# Searching crystals of space group R3 for a wanted Young's modulus

Using SevenNet-0 in SevenNet, we calculate the Young's modulus of 12 crystals of space group R3 one at a time until one comes to 86 GPa, within 6 GPa.

Before starting, we gather the volumes per atom of the candidates from earlier calculations, as shown in the table below.

| candidate | volume per atom (Å³) |
|---|---|
| Zr3Ge3N8 | 14.03 |
| TiAl3O6 | 9.29 |
| Na2V3MnO8 | 11.95 |
| Ga5InSb6 | 31.09 |
| MgZn4CdO6 | 13.07 |
| Sc2AlRuO6 | 10.76 |
| GaAgSn2O6 | 12.32 |
| Ir4Si3Ge | 14.00 |
| Li2TaSbO6 | 10.78 |
| GaIn2BiO6 | 13.30 |
| ScIn3O6 | 12.97 |
| Mg2ZrTiO6 | 11.20 |

Within crystals of space group R3, earlier results show the volumes per atom and Young's moduli mostly moving in opposite directions, with a larger volume per atom usually meaning a lower Young's modulus. This is what guides our choice. Our first choice is Li2TaSbO6. Its Young's modulus is 218 GPa. That is too high, so next comes a crystal with a larger volume per atom: Ga5InSb6, whose volume per atom is 31.09 Å³. It gives 39 GPa. Too low, so we move to a smaller volume per atom and try Zr3Ge3N8 (14.03 Å³). Its result is 92 GPa. This crystal meets the target of 86 GPa within the tolerance, which ends the search after three runs.